### Which biaxial strain in the (001) plane brings the mean nearest-neighbour distance of BaFe2As2 (I4/mmm) to its target value

Our aim was to locate the biaxial strain in the (001) plane at which BaFe2As2 (I4/mmm) has a mean nearest-neighbour distance of 2.507 Å, allowing a deviation of 0.001 Å, and we did this through a series of MS2 calculations in VASP. Only the settings 0, +1, +2 and +3 % were available for runs, and no values between them have been computed.

We began at 0 % and obtained 2.503 Å. The value obtained so far was too low, and since stretching a crystal usually moves its atoms apart, the search moved to +2 %, which gave 2.513 Å. The last two runs, joined by a straight line, point to about +0.8 %. At +1 %, the nearest setting we could use, the calculation gave 2.507 Å. The result matches the target of 2.507 Å within the tolerance, and with three runs made the search was finished.

All of the runs described above appear in the next table, listed in the sequence in which they were made.

\begin{tabular}{lr}
\hline
strain (\%) & mean nearest-neighbour distance (Å) \\
\hline
0 & 2.503 \\
2 & 2.513 \\
1 & 2.507 \\
\hline
\end{tabular}